Using PET-OMat-S in UPET 0.3.1, we look for the biaxial strain in the (001) plane that brings the volume per atom of CrMoGe2S2 (P2/m) to 18.23 Å³, within 0.06 Å³. Now, runs can be done at -3, -1.5, 0, +1.5 and +3 %, but not at any other setting.

We start at -1.5 %, which gives 17.36 Å³.

The value so far is too low, and since stretching a crystal usually gives it more volume, the next setting to try is +1.5 %, which gives 17.95 Å³.

From the last two runs, a straight line suggests about +2.9 %. So +3 % is next, being the nearest we have, and it comes out at 18.22 Å³.

That is close enough, and with three runs made the search is finished.

Here are all of those runs again, listed in the order we did them.

```json
[
  {"strain (%)": -1.5, "volume per atom (Å³)": 17.36},
  {"strain (%)": 1.5, "volume per atom (Å³)": 17.95},
  {"strain (%)": 3, "volume per atom (Å³)": 18.22}
]
```